This section asks which biaxial strain in the (100) plane gives Co2AuSn (P4/mmm) an in-plane stress of 5.609 GPa, within 0.600 GPa, and answers it with PBEsol calculations in the unnamed code. Calculations can be done at -2, -1, +1 and +2 % and at no other setting.

Starting at -2 %, the result is -6.712 GPa. It is known that more stretching needs more tensile stress. With the current value too low, the search continues at +1 %, which yields 2.807 GPa.

A linear estimate from the last two runs puts the target at about +1.9 %. The nearest available setting, +2 %, gives 5.254 GPa. With this value the target of 5.609 GPa is met, and no further run is needed.

Every run described above is included in the table below, which keeps the order in which the runs were made.

| strain (%) | in-plane stress (GPa) |
|---|---|
| -2 | -6.712 |
| 1 | 2.807 |
| 2 | 5.254 |